**Searching crystals of space group C2/m for a target volume per atom**

Among 10 crystals of space group C2/m, we look for one with a volume per atom of 12.717 Å³, to within 0.500 Å³. Candidates are calculated one after another with LDA in CP2K 2026.2.

Each candidate comes with its mean atomic mass, which is already known:

```
candidate   mean atomic mass (u)
Bi4AsIO4                     110
TiAl3                         32
MgCdCl4                       46
AlBAs2                        47
Bi2Te2Se                     150
Cd6Te3Se2S                   104
Sc2Al2InN5                    33
CrPSe4                        66
YSc6InN8                      37
CoNi3Si8                      38
```

Earlier results hold a useful trend for crystals of space group C2/m. Their volumes per atom mostly rise with their mean atomic masses, so a higher mean atomic mass points to a larger volume per atom, and this guides the choice. For the first candidate, Sc2Al2InN5, the result is 10.106 Å³. This is too low, so the next candidate has a higher mean atomic mass: AlBAs2, at 47 u. It gives 17.564 Å³. Linear estimate for the mean atomic mass: about 38 u. The nearest remaining candidate, CoNi3Si8 at 38 u, gives 12.443 Å³. Its value matches the target of 12.717 Å³ within the tolerance, so this is the crystal we were looking for.